### Setting the minimum direct gap of Ge4Se3S (Pm) through the choice of strain along [010] under uniaxial stress

Question: at which strain along [010] under uniaxial stress does the minimum direct gap of Ge4Se3S (Pm) reach 0.928 eV, within 0.007 eV? We answer it with calculations using rev-vdW-DF2 in VASP. The available settings are -2.25, -1.5, -0.75 and 0 %. There are no runs at any other setting.

At 0 %, the result is 0.986 eV. We started at one end of the settings and landed too high. So the search continues on the only side left, with -0.75 %, giving 0.947 eV. That moved toward the target without reaching it. The next run, further on at -2.25 %, gives 0.884 eV. Draw a straight line through the last two points: it hits the target near -1.20 %. We take -1.5 %, the closest setting, and get 0.911 eV. No available setting hits 0.928 eV within the tolerance. The two neighbours -1.5 % and -0.75 % bracket it, and of these -1.5 % is closer, at 0.911 eV. Linear interpolation between them puts the target at about -1.15 %.